Which of 15 crystals of space group Pmmm has a Debye temperature of 436 K, within 30 K? Debye temperature is calculated for one candidate at a time with PET-MAD-S 1.6 in UPET 0.3.1. Earlier calculations give the following volume per atom for each candidate.

\begin{tabular}{lr}
\hline
candidate & volume per atom (Å³) \\
\hline
NaSc2AgTeSe3 & 22.86 \\
Hg3SnTe2Se2 & 26.95 \\
TaW2Mo & 16.33 \\
Sc3InN4 & 11.64 \\
Ti4CN3 & 9.72 \\
HfZnCdPd & 17.54 \\
CsPbICl2 & 41.24 \\
Sc2AlInN4 & 10.94 \\
CsSnI2Cl & 42.29 \\
TiVSi2 & 13.58 \\
Ca2Sn5Pb & 27.15 \\
TiVGe2 & 15.09 \\
HfVSi2 & 15.14 \\
NbVSiGe & 15.14 \\
TiTaW6 & 16.22 \\
\hline
\end{tabular}

Trend used for selection, valid for crystals of space group Pmmm: a larger volume per atom usually goes with a lower Debye temperature, according to earlier results. First calculated: TiTaW6, with a Debye temperature of 314 K. The result falls short of the target. The next choice, Sc2AlInN4, has a smaller volume per atom of 10.94 Å³ and gives 774 K. Linear estimate from the last two results: volume per atom ≈ 14.82 Å³. Nearest remaining candidate: TiVGe2 (15.09 Å³), result 364 K. Fitting a straight line to the last two points gives a volume per atom of about 14.36 Å³. TiVSi2, at 13.58 Å³, is the nearest match left. It yields 535 K. The search ended without a match. Based on the results so far and the rule that guided the search, the wanted crystal should have a volume per atom between 13.58 Å³ and 15.09 Å³. None of the untried candidates lies in that range. The closest result was that of TiVGe2, at 364 K.